The target here is a mean nearest-neighbour distance of 2.133 Å for La2YTaO7 (Cmmm), accepted within 0.002 Å. Runs at different values of the pressure are calculated with PET-OMat-S in UPET until one meets it. Runs are available only at the following settings: 0, 2.5, 5, 7.5 and 10 GPa.

At 0 GPa, the first calculation gives 2.164 Å. So far the value is too high. It is known that pressure usually brings the atoms closer together, and this points to 5 GPa as the next setting. The run there returns 2.143 Å. The last two results define a straight line that reaches the target at about 7.4 GPa. Since the closest setting available is 7.5 GPa, the next run uses it and gives 2.133 Å. That is close enough to the target of 2.133 Å, and the search stops after three runs.